## Search for the biaxial strain in the (001) plane at which PdIr2 (I4/mmm) reaches a target volume per atom

For PdIr2 (I4/mmm), the biaxial strain in the (001) plane is varied until the volume per atom comes within 0.020 Å³ of 14.867 Å³, with each setting calculated in UPET at the PET-OMat-S level. No setting other than -1.6, -0.8, 0, +0.8 and +1.6 % can be used in a run.

At 0 %, a value of 14.765 Å³ is obtained in the first run. So far the result is too low. It is known that stretching a crystal usually gives it more volume. The search is therefore moved to +1.6 %, and 14.984 Å³ is obtained. A linear estimate places the target at about +0.75 %. Since +0.8 % is the nearest setting available, the next run is made there, with a result of 14.874 Å³. This is within the tolerance around the target of 14.867 Å³, and the search is ended after three runs.

A complete record of the runs is given in the following table, ordered as they were performed.

```
strain (%)  volume per atom (Å³)
0                         14.765
1.6                       14.984
0.8                       14.874
```